Target: a volume per atom of 14.056 Å³ for Sr2ZrHfO6 (Amm2), within 0.050 Å³. Setting to vary: pressure. Each value is calculated with PBE in VASP. Only 0, 4, 8 and 12 GPa can be used as settings.

We start at 0 GPa. The result is 14.401 Å³. We try 8 GPa next, because the value is too high and pressure lowers the volume per atom. The run gives 13.725 Å³. The last two runs define a straight line. It meets the target at roughly 4.1 GPa. At 4 GPa, the nearest setting, we get 14.037 Å³. This is within the tolerance. The search ends after three runs.

Below are all the runs from above. They appear in the order in which they were made.

```
pressure (GPa)  volume per atom (Å³)
0                             14.401
8                             13.725
4                             14.037
```